Pressure as a handle on the mean nearest-neighbour distance of FeS2 (Pnnm)

We look for the pressure that gives FeS2 (Pnnm) a mean nearest-neighbour distance of 2.163 Å, within 0.003 Å, using PBEsol calculations in SIESTA. For this exercise, the available settings are limited to 0, 5, 10 and 15 GPa.

The search begins at 0 GPa, which gives 2.202 Å.

So far the result is too high, and it is known that pressure usually brings the atoms closer together. The search therefore continues with 10 GPa and obtains 2.164 Å.

That is close enough to 2.163 Å to lie within the tolerance, so the search stops after two runs.